We search 10 films with (110) faces that contain nitrogen for an ionisation energy of 3.8 eV, within 0.1 eV. Each candidate is calculated in turn with PBEsol in GPAW. Structures were taken from an earlier relaxation with PBE.

Earlier calculations provide the band gap for all candidates. They are listed here.

```
candidate,crystal structure,film,band gap (eV)
YN(110),rock salt,6.9 Å,1.0
LiNO2(110),Imm2,13.9 Å,2.0
BN(110),zinc blende,6.4 Å,2.1
YScInN3(110),I4mm,7.1 Å,0.7
MgHfN2(110),I-42d,8.6 Å,1.3
Al2Ga2PN3(110),Fmm2,11.9 Å,0.9
LiSi2N3(110),Cmc2_1,4.6 Å,3.2
NbNO(110),I4_1md,7.0 Å,1.8
ScAlN2(110),P4/mmm,8.7 Å,1.3
GaN(110),zinc blende,8.0 Å,1.4
```

The choice is guided by earlier results for films with (110) faces that contain nitrogen. In these, the ionisation energy is mostly higher where the band gap is larger.

1. We start with BN(110), which gives 6.6 eV.
2. The value is above the target, so we pick a smaller band gap. YScInN3(110) has 0.7 eV and gives 3.8 eV.

That is within the tolerance, so this crystal is the one sought. The search took two runs.